# Target lattice parameter b of AlW2N3 (Immm): determination of the pressure

At which pressure does the lattice parameter b of AlW2N3 (Immm) reach 4.153 Å, within 0.003 Å? Calculations with PET-MAD-S 1.6 in UPET answer this. Settings other than 0, 4, 8, 12 and 16 GPa are not available.

The first run, at 8 GPa, gives 4.126 Å.

Because pressure usually shortens the lattice parameters, a value that is too low calls for a move to 0 GPa. That setting gives 4.154 Å.

This meets the target within the tolerance, and no further runs are needed.